For YAlO3 (R-3c), we search for the biaxial strain in the (0001) plane that brings the band gap to 5.696 eV, accepting any result within 0.007 eV. All runs use r2SCAN in VASP 6.6.1. All calculations start from structures previously relaxed with PBEsol. Runs are available at -0.5, 0, +0.5 and +1 % and at no other settings.

The first run, at -0.5 %, gives 5.771 eV.

With the first run at a limit of the range and its value too high, the remaining choices all lie on one side. The run at +0.5 % yields 5.698 eV.

This is within the tolerance, so the search is complete.